Here we go through 8 crystals that contain potassium, calculating the effective electron mass of one at a time with r2SCAN+D3(BJ) in GPAW, until one reaches 0.6 mₑ within 0.1 mₑ. Earlier calculations give the minimum direct gap for every candidate, as listed here.

\begin{tabular}{lrr}
\hline
candidate & structure & minimum direct gap (eV) \\
\hline
K2SiF6 & Fm-3m & 8.8 \\
K2CdBr2F2 & P4/mmm & 4.1 \\
KNaTe & P4/nmm & 2.7 \\
K2ZnSiH8 & P3m1 & 2.8 \\
K2CdI2F2 & P4/mmm & 3.3 \\
KCl & rock salt & 6.0 \\
K2SnI4BrCl & I4mm & 0.7 \\
KGeI3 & cubic perovskite & 0.4 \\
\hline
\end{tabular}

The choice is guided by a trend seen in earlier results for crystals that contain potassium: a larger minimum direct gap mostly means a larger effective electron mass. The search begins with K2SnI4BrCl. Its calculated effective electron mass is 0.3 mₑ. That falls short. A crystal with a larger minimum direct gap is next, namely K2CdBr2F2 at 4.1 eV, giving 0.4 mₑ. Since the value is too low, we move to KCl, which has a larger minimum direct gap (6.0 eV). The result is 0.4 mₑ. We need a higher value, so we choose K2SiF6 with its larger minimum direct gap of 8.8 eV. It gives 0.6 mₑ. This crystal is the one we were looking for.